Screening crystals that contain selenium by band gap

We look for a crystal with a band gap of 1.52 eV, give or take 0.06 eV, among 11 crystals that contain selenium. Each candidate is calculated in turn with r2SCAN+D3(BJ) in VASP 6.6.1. Before these calculations, the structures were relaxed with a different method, PBE+D3(BJ).

We start from the known mean atomic mass of each candidate, listed here.

| candidate | mean atomic mass (u) |
|---|---|
| Ga2SeS (R3m) | 62.6 |
| Ga2TeSe2 (R3m) | 85.0 |
| BiSb6AsSe12 (Pm) | 98.1 |
| Sn5Se7S3 (Cm) | 82.8 |
| GaIn3Se3S (P3m1) | 85.4 |
| Li2Ag4Se3 (P-3m1) | 75.8 |
| Bi6TeSe5 (P3m1) | 148.0 |
| Sb2Te2Se (R3m) | 115.5 |
| Bi2TeSe2 (R-3m) | 140.7 |
| Al3In3Se4S2 (Cm) | 67.1 |
| Ga4In4Se5S3 (P3m1) | 76.8 |

In crystals that contain selenium, as earlier results show, the band gap mostly decreases as the mean atomic mass becomes higher. This served as our guide in the search.

For GaIn3Se3S, the first candidate, the calculated band gap is 0.87 eV. The last result falls short, so we go to Al3In3Se4S2, where the mean atomic mass is lower (67.1 u). The calculation gives 1.43 eV. The next candidate is chosen with a straight line through the last two results, which meets the target at a mean atomic mass of about 64.2 u. This is closest to Ga2SeS (62.6 u), which gives 1.52 eV. Since this crystal meets the target, we stop here.